# Sifting through crystals of space group P31m that contain nitrogen for a given band gap

Among 12 crystals of space group P31m that contain nitrogen, the aim is one with a band gap of 5.15 eV, give or take 0.10 eV. The band gap is calculated with HSE06@PBE in GPAW 26.7.0 for one candidate after another. Before these calculations, the crystal structures had been relaxed with PBEsol.

Already on hand for all candidates is the mean atomic mass, given below.

```json
[
  {"candidate": "Al5GaN6", "mean atomic mass (u)": 24.1},
  {"candidate": "Al2InB3N6", "mean atomic mass (u)": 23.8},
  {"candidate": "AlGa3In2N6", "mean atomic mass (u)": 45.8},
  {"candidate": "AlGa2B3N6", "mean atomic mass (u)": 23.6},
  {"candidate": "Al9Ga2InN12", "mean atomic mass (u)": 27.7},
  {"candidate": "YGa3In2N6", "mean atomic mass (u)": 51.0},
  {"candidate": "Mg3SiGe2P3N3", "mean atomic mass (u)": 31.8},
  {"candidate": "Ga6P5N", "mean atomic mass (u)": 48.9},
  {"candidate": "Al2Ga3InN6", "mean atomic mass (u)": 38.5},
  {"candidate": "Ga6PN5", "mean atomic mass (u)": 43.3},
  {"candidate": "Mg3Si2GeP3N3", "mean atomic mass (u)": 28.1},
  {"candidate": "Y5AlN6", "mean atomic mass (u)": 46.3}
]
```

For crystals of space group P31m that contain nitrogen, earlier calculations suggest that the band gap is mostly smaller when the mean atomic mass is higher. The choice of candidates follows that trend.

To begin, Al9Ga2InN12 is calculated. Its band gap is 4.02 eV.

Below the target, then. Next in line is Al2InB3N6, chosen for its lower mean atomic mass of 23.8 u, and it gives 4.46 eV.

To bring the value up, a crystal with a lower mean atomic mass is chosen: AlGa2B3N6, at 23.6 u. It gives 5.14 eV.

This is the crystal the search was looking for, found after three runs.